There are 10 candidates, all crystals that contain potassium. The goal is a band gap of 3.71 eV, with a tolerance of 0.20 eV. Calculations use HSE06 in Quantum ESPRESSO, one crystal at a time. Before these calculations, each structure was relaxed with PBE. The mean atomic mass of all candidates is already at hand:

| candidate | structure | mean atomic mass (u) |
|---|---|---|
| K2S3 | Cmc2_1 | 34.9 |
| KMgF3 | cubic perovskite | 24.1 |
| KClO4 | F-43m | 23.1 |
| KTaSO2 | P4/mmm | 56.8 |
| RbKCl2 | P4/mmm | 48.9 |
| K2MgZnF6 | Fm-3m | 28.2 |
| K2S | antifluorite | 36.8 |
| KCl | CsCl type | 37.3 |
| KH | rock salt | 20.1 |
| RbKH2 | P4/mmm | 31.6 |

Earlier results for crystals that contain potassium show a trend. Those with a higher mean atomic mass mostly have a smaller band gap. This guides the choice. Candidate one is K2S3. Result: 2.33 eV. The result falls short of the target. So the search moves to a lower mean atomic mass, picking K2MgZnF6 (28.2 u). The result is 7.86 eV. Fitting a straight line to the last two points gives a mean atomic mass of about 33.2 u. RbKH2, at 31.6 u, is the nearest match left. It yields 3.82 eV. This crystal fits the requirement. No further candidates are needed.